The question is which share of Ta replaced by Cr gives Ta2O5 (Pmmn) a lattice parameter a of 3.780 Å, within 0.002 Å. It is answered by calculations with r2SCAN+rVV10, carried out in the unnamed code. Calculations are available only at the following settings: 0, 6.25, 12.5 and 25 %.

The first setting tried is 0 %, and the value there is 3.830 Å. With the first value too high at an end of the available range, all remaining settings lie on one side of it. Next comes 12.5 %, at which the result is 3.812 Å. That moved towards the target without reaching it, so the search goes further, to 25 %, which gives 3.781 Å. That is close enough to 3.780 Å, and no further runs are made. In total three runs were needed.

The table below lists every run described above, in the order in which it was carried out.

```
share replaced (%),a (Å)
0,3.830
12.5,3.812
25,3.781
```